The question for LiZnSb (P4/nmm) is at which biaxial strain in the (100) plane its mean nearest-neighbour distance reaches 2.7854 Å, within 0.0001 Å. We answer it with r2SCAN calculations in VASP 6.6.1. Keep in mind that the calculations can only be done at 0, +0.5, +1 and +1.5 %.

Starting point: 0 %, which gives 2.7844 Å. So far the result is too low. We know that stretching a crystal usually moves its atoms apart, so that points to +0.5 % as the next setting. It gives 2.7852 Å.

The step helped but did not reach the target, so the next run goes further, to +1 %. It comes out at 2.7855 Å. Good enough: it is inside the tolerance band around 2.7854 Å, so no further runs are needed. An interpolation between the runs gives about +0.833 % as the setting for exactly 2.7854 Å.